For AlRu (CsCl type), the pressure is sought at which the mean nearest-neighbour distance comes to 2.5855 Å (within 0.0020 Å). The runs use RPBE in SIESTA. Only the settings 0, 2.5, 5 and 7.5 GPa are available for runs.

The search starts at 0 GPa, which gives 2.6172 Å. The result so far is too high. As pressure usually brings the atoms closer together, the search moves to 5 GPa, which yields 2.5951 Å. The last two runs give a linear estimate of about 7.2 GPa. At 7.5 GPa, the nearest available setting, the result is 2.5856 Å. This lies within the tolerance of the target, so no further run is needed. Total: three runs.

In order, the runs were as follows.

```
pressure (GPa)  mean nearest-neighbour distance (Å)
0                                            2.6172
5                                            2.5951
7.5                                          2.5856
```